Here the target is a volume per atom of 15.7 Å³, within 0.5 Å³. There are 14 crystals of space group P6_3mc to choose from. We work through them one at a time with PBEsol in VASP 6.6.1. The mean atomic mass of each candidate is known in advance. Here it is.

```
candidate	mean atomic mass (u)
CuTe	95.6
Ga2InAs3	79.8
TaAlC2	58.0
SiGe6O8	39.5
Ga3PN2	44.7
KMgAs	46.1
Mg2Ni3O8	27.1
GeSiC2	31.2
Al4AsP3	34.5
CdO	64.2
ScAl2N3	23.5
CdZnS2	60.5
LiZnGe	48.3
CaAlAsO	39.5
```

We use a rule from earlier results for crystals of space group P6_3mc. A higher mean atomic mass usually comes with a larger volume per atom. This guides the choice. We begin with CuTe. It gives 24.2 Å³. Too high. The next candidate should have a lower mean atomic mass. We take CdZnS2 (60.5 u), which gives 21.9 Å³. The result is above the target. We move to SiGe6O8, with a lower mean atomic mass of 39.5 u. Its result is 15.9 Å³. This is the crystal we were looking for.